## Screening crystals of space group P3m1 for a target minimum direct gap

Among 10 crystals of space group P3m1, one with a minimum direct gap of 3.1 eV (within 0.1 eV) is sought. Candidates are calculated one after the other with PBEsol in the unnamed code. Earlier calculations provide mean nearest-neighbour distance for all candidates, as summarised below.

| candidate | mean nearest-neighbour distance (Å) |
|---|---|
| HfSi2SnO8 | 1.7323 |
| Al5GaAs6 | 2.4555 |
| YAl2Ga3N6 | 1.9482 |
| ZnCd5Se6 | 2.5832 |
| ScIn3N4 | 2.1289 |
| Cd4Se3S | 2.5894 |
| Zn3TeSeS | 2.4265 |
| Cd2SeS | 2.5509 |
| BeCd5Se3S3 | 2.4556 |
| Al2GaSb3 | 2.6559 |

Earlier results for crystals of space group P3m1 indicate that those with a larger mean nearest-neighbour distance mostly have a smaller minimum direct gap, and the choice was guided by this. The search begins with Zn3TeSeS. Its minimum direct gap comes out as 0.3 eV. The value is too low. A candidate with a smaller mean nearest-neighbour distance, HfSi2SnO8 at 1.7323 Å, was calculated next and yields 3.1 eV. This crystal meets the tolerance and is the one that was looked for.